We want the longitudinal speed of sound of Si (diamond) to come to 5.9 km/s, give or take 0.2 km/s, and we look for the share of Si replaced by Ge that does this. Each run is an AM05 calculation in VASP. The available settings are 0, 12.5, 62.5, 87.5 and 100 %, and no others can be used for a run.

We begin with 100 %, which gives 5.0 km/s.

The first run used a setting at one end of the range, and its value came out too low. That leaves only settings on one side, so the next run uses 62.5 %, which gives 5.9 km/s.

Since this lies within the tolerance, we stop here.